Screening crystals of space group Cm for a given transverse speed of sound

This brief looks among 14 crystals of space group Cm for one with a transverse speed of sound of 3.53 km/s, with a tolerance of 0.10 km/s. Runs use PET-OMat-S in UPET, one candidate at a time.

Earlier calculations give the volume per atom of each candidate:

```
candidate	volume per atom (Å³)
TaNb5CN2	13.913
Ta2W4CN5	10.612
Si3Ge5Sn2	24.829
Ga4AsP3	21.574
CoNi7SiGe7	13.391
Ge4TeSe2S5	22.150
Al2GaInSb4	31.640
HfCrAs4	17.842
CaCu2SnSe3S	25.382
ZrTi2V2N5	9.925
GeSnAsP	21.999
Ba4Y2ScGaSe10	30.556
V2Mo2Si7Ge	13.468
Zr2Hf3C4N	12.580
```

Guide for the choice: in earlier results for crystals of space group Cm, crystals with a larger volume per atom have mostly had a lower transverse speed of sound.

First, CoNi7SiGe7: 2.58 km/s. The result is below the target. Next is ZrTi2V2N5, whose volume per atom is smaller at 9.925 Å³. It gives 3.68 km/s. From a straight line through the two latest results, the target lies near a volume per atom of 10.398 Å³. Ta2W4CN5, with 10.612 Å³, is closest and gives 3.48 km/s. It matches the target of 3.53 km/s, and I stop after three runs.